Using HSE03 in VASP, we calculate the electron affinity of 9 films that contain antimony one by one until we find a value within 0.1 eV of 3.5 eV. Before these calculations, all structures had been relaxed with r2SCAN. The band gaps of the candidates, known from earlier calculations, are as follows:

| candidate | crystal structure | film | band gap (eV) |
|---|---|---|---|
| In5Sb3P2(100) | Imm2 | 6.6 Å | 0.767 |
| Ga3Sb2As(100) | I-4m2 | 4.2 Å | 1.279 |
| GaIn2Sb3(010) | Imm2 | 20.3 Å | 0.649 |
| Ga5Sb2As2P(11-20) | R3m | 6.2 Å | 0.633 |
| ZnSnSb2(110) | I-42d | 4.5 Å | 0.883 |
| InSb(11-20) | wurtzite | 4.6 Å | 1.824 |
| Al2InSb3(010) | Imm2 | 20.0 Å | 1.016 |
| GaIn2SbAs2(100) | Imm2 | 4.3 Å | 1.914 |
| BSb(110) | zinc blende | 9.2 Å | 0.675 |

In earlier results for films that contain antimony, candidates with a larger band gap mostly showed a smaller electron affinity. That trend guides the selection here.

Starting with Al2InSb3(010), we obtain 4.0 eV. Since the value is too high, the next choice is InSb(11-20), whose band gap of 1.824 eV is larger. It yields 3.5 eV. This is close enough to the target, and the search among the candidates ends here after two runs.